Which of 13 crystals of space group P3m1 has an elastic constant C12 of 181.6 GPa, within 5.0 GPa? We compute the elastic constant C12 one candidate at a time with PET-OMat-S in UPET 0.3.1.

Each candidate's volume per atom, from earlier calculations:

```json
[
  {"candidate": "Cd3SeS2", "volume per atom (Å³)": 27.36},
  {"candidate": "Al5GaAs3N3", "volume per atom (Å³)": 16.31},
  {"candidate": "TaNbCrN3", "volume per atom (Å³)": 10.15},
  {"candidate": "AlIn2Sb2P", "volume per atom (Å³)": 30.88},
  {"candidate": "NbSi4C5", "volume per atom (Å³)": 11.27},
  {"candidate": "CoRh", "volume per atom (Å³)": 12.71},
  {"candidate": "HfTa3Al2C2", "volume per atom (Å³)": 15.02},
  {"candidate": "Y2AlInN4", "volume per atom (Å³)": 15.90},
  {"candidate": "ZnGeN2", "volume per atom (Å³)": 11.96},
  {"candidate": "Ga3As2P", "volume per atom (Å³)": 22.81},
  {"candidate": "NiPd2IrSi2", "volume per atom (Å³)": 14.36},
  {"candidate": "MgSnPbS3", "volume per atom (Å³)": 23.24},
  {"candidate": "HfTa2SiC2", "volume per atom (Å³)": 13.63}
]
```

For crystals of space group P3m1, earlier results mostly pair a larger volume per atom with a lower elastic constant C12, and this guides the search. We start with AlIn2Sb2P, which gives 29.8 GPa. Too low. Next is ZnGeN2, with the smaller volume per atom of 11.96 Å³, giving 99.2 GPa. Below the target, hence TaNbCrN3 next, whose volume per atom of 10.15 Å³ is smaller. Result: 183.4 GPa. The result is within tolerance, so this is the crystal sought, and the search ends after three runs.